To identify, among 9 crystals that contain arsenic, a crystal with an effective electron mass of 0.17 mₑ to within 0.02 mₑ, PBEsol calculations in SIESTA 5.4.2 are carried out for one candidate after another. Structural relaxation had been carried out in advance with r2SCAN. Previous calculations provide the band gap for all of the candidates. These values are given below.

```
candidate	band gap (eV)
BaMg2AsP (P4mm)	1.11
Mg2Sb3AsO12 (Cmm2)	0.91
Al8As5P3 (P2)	1.30
Ca4BiAsO (Cmcm)	1.01
TaNb2AsO10 (Pm)	1.30
Al6Sb3As2P (Pm)	0.63
Ca8Bi3AsO2 (Amm2)	1.00
Ba2TaAsO6 (Fm-3m)	2.30
Ca8BiAs3O2 (Amm2)	1.19
```

Earlier results for crystals that contain arsenic show that those with a larger band gap mostly have a larger effective electron mass, and this guides the choice of candidate.

We begin with TaNb2AsO10, which gives 1.02 mₑ. To lower the result, a candidate with a smaller band gap is needed, and Al6Sb3As2P (0.63 eV) is calculated next, giving 0.16 mₑ. This is the crystal that was looked for, and no further candidates need be examined.